Target minimum direct gap of GeBi2Sb2Te7 (P-3m1): scan over biaxial strain in the (0001) plane

This search looked for the biaxial strain in the (0001) plane at which GeBi2Sb2Te7 (P-3m1) had a minimum direct gap of 0.203 eV, within 0.004 eV. All runs used rev-vdW-DF2 in VASP 6.6.1. Runs could be carried out only at -1, -0.5, 0, +0.5 and +1 %.

The search began with a run at +0.5 % and a result of 0.218 eV. This came out too high, but one run alone did not show the direction, so a second run followed at 0 %, giving 0.241 eV. A straight line through the last two runs reached the target at about +0.83 %. The nearest available setting was +1 %, which gave 0.201 eV. That result was close enough to 0.203 eV, so the search stopped after three runs.